Which shear strain between [001] and [010] gives In2O3 (Pbcn) the mean nearest-neighbour distance we want?

At which shear strain between [001] and [010] does the mean nearest-neighbour distance of In2O3 (Pbcn) reach 2.1448 Å, to within 0.0004 Å? Calculations with r2SCAN in VASP 6.6.1 can answer that. The calculations can only be run at a fixed set of settings: 0, +1.2, +2.4 and +3.6 %.

The first run, at 0 %, gives 2.1463 Å. With the first run at a limit of the range and its value too high, the remaining candidates all lie on one side. Trying +1.2 % next gives 2.1445 Å. This lands close enough to the target of 2.1448 Å, and the search stops there.